## Searching among crystals of four elements for a target mean nearest-neighbour distance

The task is to find, among 13 crystals of four elements, a crystal with a mean nearest-neighbour distance of 2.4268 Å, within 0.0400 Å. Candidates are calculated one after another with PBE+D3(BJ) in VASP. The candidates and their known mean atomic mass are as follows.

| candidate | structure | mean atomic mass (u) |
|---|---|---|
| Al2B4AsN5 | Amm2 | 20 |
| Ta3WSe5S3 | Pm | 101 |
| Nb2Mo2Te3Se5 | Pm | 96 |
| Hf4Te3SeS4 | Cm | 109 |
| GaIn3Se2S2 | P3m1 | 80 |
| ZrHf2Te3Se3 | P3m1 | 119 |
| Re2W2SeS7 | Pm | 87 |
| CrWSe2S2 | P3m1 | 76 |
| CuP2HO6 | R32 | 22 |
| Zr3VSe6S2 | Pm | 72 |
| Rb2CaH2Cl2 | P4/mmm | 41 |
| AlBPN | P-6m2 | 21 |
| TaNbBr2N2 | P3m1 | 77 |

Among crystals of four elements, a higher mean atomic mass has mostly been found together with a larger mean nearest-neighbour distance in earlier results. The search makes use of this.

1. The first candidate is Al2B4AsN5, and its mean nearest-neighbour distance comes out as 1.4946 Å.
2. The result falls short of the target. The next candidate therefore has a higher mean atomic mass: Nb2Mo2Te3Se5 (96 u), which gives 2.6066 Å.
3. A linear estimate from the last two results suggests a mean atomic mass of about 84 u. The closest remaining candidate is Re2W2SeS7, at 87 u, which yields 2.4007 Å.

Since this is within the tolerance, this crystal is the one that was looked for.